We have 11 point defects in crystals that contain oxygen. We want one with a change in volume per atom of 4.98 %, give or take 0.20 %. Each candidate is calculated in turn, using PBEsol in the unnamed code.

From earlier calculations, we have the following values of distance to the site's neighbours.

| candidate | crystal structure | defect | mean distance to neighbours (Å) |
|---|---|---|---|
| SnO2 | Pbcn | Cd-doped, cell of 24 atoms | 2.1759 |
| Mg2VO4 | spinel | Cr-doped, cell of 28 atoms | 1.8100 |
| MgAl2O4 | Cmcm | S-doped, cell of 70 atoms | 2.2020 |
| TiZnO3 | R3c | Cu-doped, cell of 40 atoms | 2.0881 |
| AlAgO2 | Pna2_1 | Zn-doped, cell of 32 atoms | 1.9419 |
| TiO2 | Pbcn | Cl-doped, cell of 24 atoms | 2.3491 |
| GeO2 | P4_12_12 | Fe-doped, cell of 24 atoms | 1.7671 |
| ZrGeO4 | P4/nbm | Bi-doped, cell of 24 atoms | 2.1021 |
| ZnGeO3 | R3c | Se-doped, cell of 40 atoms | 2.2779 |
| SiGeSn2O8 | Imm2 | In-doped, cell of 48 atoms | 2.1010 |
| Sr2NbAlO6 | Fm-3m | Ge-doped, cell of 40 atoms | 1.8854 |

Among point defects in crystals that contain oxygen, a larger distance to the site's neighbours mostly goes with a larger change in volume per atom. This guides our choice.

1. Our first calculation is for Cr-doped Mg2VO4. It gives -0.30 %.
2. With the result below the target, the search moved to Se-doped ZnGeO3, whose distance to the site's neighbours is larger at 2.2779 Å, and obtained 5.06 %.

We have found the crystal we were looking for. The search is over.